The task is to find, among 12 crystals that contain titanium, one with a density of states near the Fermi level of 1.26 states/eV per atom to within 0.03 states/eV per atom. I run PBE in VASP for one candidate after another. Earlier calculations provide the volume per atom for all candidates, as follows.

```
candidate  structure  volume per atom (Å³)
TiTaAlCo        Pmmm                  14.9
Zr2HfTiN4     P4/mmm                  11.5
Hf2TiS6         Immm                  19.3
Ti3WC4         Pm-3m                  10.2
TiTaWC3         I4mm                  10.7
Ti3Pt          Pm-3n                  16.0
HfTi3N4         Cmmm                  10.2
Ti3NbC4         R-3m                  10.5
TiMo2         I4/mmm                  15.8
Ti2Ru3W       P4/mmm                  14.7
Ti2BrN          Pmm2                  14.3
ZrHfTi2N4        R3m                  10.8
```

Earlier results for crystals that contain titanium show that those with a larger volume per atom mostly have a higher density of states near the Fermi level. I use this to choose the next candidate.

1. First I calculate HfTi3N4 and get 0.43 states/eV per atom.
2. The result is below the target. Next is Ti3Pt, with a larger volume per atom of 16.0 Å³, which gives 1.25 states/eV per atom.

That matches the target of 1.26 states/eV per atom within the tolerance, and I stop after two runs.